Our question concerns ZrNbN2 (P3m1): which shear strain between [11-20] and [1-100] yields a mean nearest-neighbour distance of 2.243 Å within 0.002 Å? We proceed by running PBE calculations in VASP. Since calculations could be done at 0, +2.25, +4.5 and +6.75 % only, the question must be answered among these values.

A first calculation at +6.75 % yields 2.199 Å. +2.25 % comes next, because the first run sat at an extreme of the range and fell short. It gives 2.228 Å.

A straight line through the last two runs reaches the target at about -0.1 %. The nearest available setting is 0 %, which gives 2.243 Å. We have thus reached 2.243 Å within the tolerance, and the search finishes here.